**Tuning the density of NaAlSi2O6 (C2/c) by adjusting the biaxial strain in the (001) plane**

The question here is at which biaxial strain in the (001) plane the density of NaAlSi2O6 (C2/c) reaches 3.34 g/cm³, within 0.01 g/cm³. We answer it with PET-OMat-S+D3(BJ) calculations in UPET 0.3.1. Only the settings -1.5, -0.75, 0, +0.75 and +1.5 % were available for the runs.

We begin at 0 %, which yields 3.30 g/cm³. Because stretching a crystal usually lowers its density, a result that is too low tells us which side of the range to try next. We therefore choose -1.5 % and obtain 3.38 g/cm³. Drawing a straight line through the two most recent points gives roughly -0.75 % for the target. The closest setting we can use is -0.75 %, and it yields 3.34 g/cm³. This is within the tolerance of the target, so the search ends here.